Calculations with PET-OMat-S in UPET 0.3.1 are made one candidate at a time, to find which of 15 gallium-doped crystals has a substitution energy of 0.9 eV, within 0.2 eV.

The table below lists the change in volume per atom of each candidate, taken from earlier calculations.

| candidate | crystal structure | defect | change in volume (%) |
|---|---|---|---|
| Pt2Si | I4/mmm | Ga-doped, cell of 24 atoms | 0.564 |
| Si | diamond | Ga-doped, cell of 54 atoms | 0.476 |
| Co3Ru2Si5 | P4/mmm | Ga-doped, cell of 40 atoms | 1.723 |
| Si7Sn | R3 | Ga-doped, cell of 32 atoms | -1.457 |
| MgZnTe2 | R3m | Ga-doped, cell of 32 atoms | 0.933 |
| AlIn2Sb3 | P3m1 | Ga-doped, cell of 24 atoms | 0.076 |
| PtSi | Pnma | Ga-doped, cell of 32 atoms | 0.812 |
| CdPtF6 | R-3 | Ga-doped, cell of 32 atoms | -2.363 |
| MnB2 | P6/mmm | Ga-doped, cell of 24 atoms | 6.772 |
| TiO2 | I4_1/amd | Ga-doped, cell of 30 atoms | 0.372 |
| In2O3 | R-3c | Ga-doped, cell of 30 atoms | -2.114 |
| Cd2TeSe | P-4m2 | Ga-doped, cell of 32 atoms | -0.662 |
| Co4Si3Ge | R3 | Ga-doped, cell of 32 atoms | -0.037 |
| HfSi2SnO8 | I-4m2 | Ga-doped, cell of 36 atoms | 2.027 |
| SiGe4SnN8 | C2/m | Ga-doped, cell of 28 atoms | 0.885 |

Among gallium-doped crystals, a larger change in volume per atom has mostly gone together with a higher substitution energy in earlier results, and that pattern guides the search.

A calculation for Ga-doped Pt2Si opens the search and yields 0.4 eV.

Below the target, then. Next in line is Ga-doped MgZnTe2, chosen for its larger change in volume per atom of 0.933 %, and it gives 0.8 eV.

This crystal fits, and the search ends here.